The task is to determine the pressure that brings the density of WS2 (R3m) to 8.127 g/cm³ ± 0.010 g/cm³, by calculations with PBE+D3(BJ) in GPAW. No setting other than 0, 0.5, 1 and 1.5 GPa is available for a run.

Run one is made at 0.5 GPa and gives 7.987 g/cm³. The current result is too low, and pressure raises the density. This points to 1 GPa as the next setting. The run there gives 8.056 g/cm³. The last two runs, joined by a straight line, meet the target near 1.51 GPa. Of the available settings, 1.5 GPa is closest. It gives 8.122 g/cm³. The target was 8.127 g/cm³. This result is within the tolerance, so no further run is needed.